Matching a wanted effective hole mass within crystals that contain tellurium

To find which of 14 crystals that contain tellurium reaches an effective hole mass of 0.59 mₑ within 0.02 mₑ, the candidates are calculated in turn with PBE in the unnamed code.

For each candidate, the band gap is already known from previous calculations and is listed below.

| candidate | band gap (eV) |
|---|---|
| ZnCd2Te3 (Imm2) | 0.67 |
| ZnPbTeSe (P3m1) | 0.74 |
| Mg4TeSe3 (R3m) | 1.54 |
| Zn3Be2Te3S2 (Cm) | 0.50 |
| Ga2TeS2 (P1) | 1.05 |
| ZnBe3Te3S (R3m) | 1.75 |
| Zr4Te3SO4 (R3) | 1.37 |
| ZnPbTe2 (R3m) | 0.69 |
| ZnPbTeSe (R3m) | 0.94 |
| Ge3PbTeSe3 (Cm) | 0.35 |
| Zn6Be4Te6SeS3 (Pm) | 0.53 |
| ScTlTeSe (R3m) | 0.46 |
| Cd2Pb3Te3Se2 (Cm) | 1.09 |
| B2Te5 (I4/m) | 0.82 |

The choice of candidates is guided by earlier results for crystals that contain tellurium: there, a larger band gap mostly comes with a larger effective hole mass.

The first crystal to be calculated is Ga2TeS2, and the result is 0.95 mₑ. Because the value is too high, the search turns to Ge3PbTeSe3, which has a smaller band gap (0.35 eV). The calculation gives 0.31 mₑ. From the last two points, a straight line predicts a band gap of roughly 0.66 eV. The nearest remaining crystal is ZnCd2Te3, with 0.67 eV. It yields 0.15 mₑ. With ZnCd2Te3, the result moved away from the target instead of toward it. The band gap is a useful guide but not a complete one, and the search continues. Since the value is too low, a candidate with a larger band gap is chosen next. This is ZnPbTeSe (R3m), whose band gap is 0.94 eV, and its result is 0.60 mₑ. That meets the target of 0.59 mₑ within the tolerance, and the search stops after four runs.